We search 8 crystals of three elements for a band gap of 5.4 eV, within 0.2 eV, running PBE+D3(BJ) in GPAW 26.7.0 for one candidate at a time. Before these calculations, the structures were relaxed with LDA.

For each candidate, the mean atomic mass is known in advance:

```
candidate  structure  mean atomic mass (u)
In4SbN3        P-43m                  77.9
In4SbAs3       P-43m                 100.7
ZnAl2O4       spinel                  26.2
Na2SO4          Fddd                  20.3
CaSnO3          P4mm                  41.4
InSbSe2       I4/mcm                  98.6
CaSnO3          Amm2                  41.4
Al2AsP          P3m1                  40.0
```

The choice is guided by earlier results for crystals of three elements, where a higher mean atomic mass mostly went along with a smaller band gap. Candidate one: Al2AsP. Result: 1.3 eV. Because the result is too low, Na2SO4 is calculated next. Its mean atomic mass of 20.3 u is lower, and it yields 5.5 eV. This is the crystal we were looking for, so the search ends here.